The aim is to find the share of Ni replaced by Co that gives Al2Ni (P-3m1) a lattice parameter a of 2.765 Å, to within 0.001 Å. We run calculations with PBEsol in VASP to find it. Only the following settings are possible for the runs: 0, 33.3, 66.7 and 100 %.

We start at 100 %. The result is 2.760 Å. The search started at one end of the range, and the result was too low. That leaves only the settings on one side. I chose 66.7 % for the next run. The result was 2.765 Å. This is within the tolerance, and the search is finished.